### Finding the share of S replaced by Te that gives WSeS (Pm) a set mean nearest-neighbour distance

The mean nearest-neighbour distance of WSeS (Pm) depends on the share of S replaced by Te. We look for the setting that gives 2.55 Å, within 0.01 Å. Each run uses r2SCAN+rVV10 in VASP. Our data set gives results at 0, 25, 50, 75 and 100 % only.

We begin with 25 %. This gives 2.47 Å.

The value is too low. One run does not show which way to go, so we try 0 %. It gives 2.45 Å.

The last step goes the wrong way. We turn to 50 %, on the other side. It gives 2.53 Å.

The direction is right, the step too short. At 75 % the result is 2.55 Å.

We are within the tolerance now, and the search stops after four runs.

The table lists every run above in the order it was made.

| share replaced (%) | mean nearest-neighbour distance (Å) |
|---|---|
| 25 | 2.47 |
| 0 | 2.45 |
| 50 | 2.53 |
| 75 | 2.55 |